### A target defect formation energy among lanthanum vacancies

Which of 9 lanthanum vacancies has a defect formation energy of 11.91 eV, within 0.40 eV, is determined by calculating the defect formation energy for one candidate at a time with PBE in Quantum ESPRESSO. The table below lists the outward shift of the neighbours of each candidate, taken from earlier calculations.

| candidate | crystal structure | defect | mean outward shift of neighbours (Å) |
|---|---|---|---|
| La5YO9 | P3m1 | La vacancy (site 5 of 5), cell of 44 atoms | 0.35 |
| LaYAl2O6 | R32 | La vacancy, cell of 39 atoms | 0.07 |
| LaNi2P2 | I4/mmm | La vacancy, cell of 24 atoms | -0.02 |
| LaAu2 | Imma | La vacancy, cell of 23 atoms | 0.01 |
| La3Al2GaO9 | P-3m1 | La vacancy (site 1 of 2), cell of 44 atoms | 0.12 |
| LaAlO3 | I4/mcm | La vacancy, cell of 39 atoms | 0.09 |
| LaIr2 | cubic Laves | La vacancy, cell of 23 atoms | -0.05 |
| LaAl3Au | I4mm | La vacancy, cell of 24 atoms | -0.01 |
| La2Se2S | P-6m2 | La vacancy (3-fold site), cell of 34 atoms | -0.23 |

For lanthanum vacancies, earlier results indicate that the defect formation energy is mostly higher where the outward shift of the neighbours is larger. Candidates are chosen accordingly.

The search starts with the La vacancy in La2Se2S, which gives 5.45 eV.

As the last value lies below the target, the La vacancy in LaAl3Au, with a larger outward shift of the neighbours of -0.01 Å, follows. It yields 4.08 eV.

A step away from the target is seen for the La vacancy in LaAl3Au, against the rule of thumb. The outward shift of the neighbours is thus not all that matters. The search is resumed. With the result too low, the La vacancy in La5YO9 is calculated next, as its outward shift of the neighbours of 0.35 Å is larger. The value obtained is 11.83 eV.

This crystal is therefore the one sought, and the search ends after three runs.